Among 11 crystals of three elements, the one with a band gap of 3.06 eV, within 0.10 eV, was sought. The band gap was calculated for one candidate at a time with PBE in ABINIT. The structures used had been relaxed beforehand with PBEsol. For all candidates, the mean atomic mass is known in advance, as listed below.

| candidate | mean atomic mass (u) |
|---|---|
| TiGeO4 (P6_3mc) | 31 |
| Cd4SeS3 (Cm) | 78 |
| AgSiB (P6_3/mmc) | 49 |
| ZrHfN2 (P4/mmm) | 74 |
| HfSi4C5 (P3m1) | 35 |
| NbAlO4 (P-4m2) | 31 |
| Cs4Au6S5 (P31m) | 125 |
| Tl6I3N (Fm-3m) | 162 |
| Al2InN3 (P-3m1) | 35 |
| TaNbN2 (P-6m2) | 75 |
| SiGeO4 (Cmmm) | 27 |

In the search, use was made of the tendency, seen in earlier results for crystals of three elements, of a higher mean atomic mass to go mostly with a smaller band gap. A value of 2.31 eV was obtained for the first candidate, Cs4Au6S5. Too low a result led to the choice of a crystal with a lower mean atomic mass, namely TaNbN2 (75 u), which yielded 0.00 eV. Contrary to expectation, the result for TaNbN2 lies further from the target, so the mean atomic mass alone is not decisive. Further candidates were then calculated. A crystal with a lower mean atomic mass was needed after this low value, and SiGeO4, at 27 u, was calculated, giving 3.09 eV. This crystal was therefore identified as the one sought, after three runs.